## Finding the strain along [001] under uniaxial stress that gives BP (zinc blende) a chosen Poisson's ratio

Using Quantum ESPRESSO 7.5 with PBEsol, runs at several values of the strain along [001] under uniaxial stress are made until the Poisson's ratio of BP (zinc blende) is within 0.0005 of 0.1318. Runs are available only at the following settings: 0, +0.8, +1.6 and +2.4 %.

The search starts at 0 %, which gives 0.1352.

A first run at the edge of the range gave too high a value. There is nothing further out to try, so the search moves inward to +0.8 %, which yields 0.1319. This meets the target: +0.8 %, with 0.1319.